# Screening crystals that contain oxygen for a crystal with a given maximum atomic spin moment

Which of 10 crystals that contain oxygen has a maximum atomic spin moment of 2.413 μB, within 0.080 μB? We calculate the maximum atomic spin moment one candidate at a time with PBE in the unnamed plane-wave code. The table below lists the density of states at the Fermi level for each candidate, taken from earlier calculations.

```
candidate	structure	DOS at the Fermi level (states/eV per atom)
Ca2TiRuO6	Fm-3m	0.2
Ba2TiRuO6	Fm-3m	0.2
Sr2TiRuO6	I4/m	0.2
Ni2O3	R-3c	0.7
Cu2GeSnO6	R3	0.6
BaCaMn2O6	P4/mmm	0.2
Ba2HfMnO6	P4/mmm	0.1
IrMoO4	Cmmm	0.4
VO2	rutile	0.5
SrCaRuO4	I4mm	0.5
```

For crystals that contain oxygen, earlier results show that the maximum atomic spin moment is mostly smaller where the density of states at the Fermi level is higher. We let this guide the search.

Candidate one: VO2. Result: 0.833 μB. That's too low, so next is a crystal with a lower density of states at the Fermi level: Ba2HfMnO6, at 0.1 states/eV per atom. It gives 2.465 μB. The result is close enough to 2.413 μB, so we have found the crystal we were after.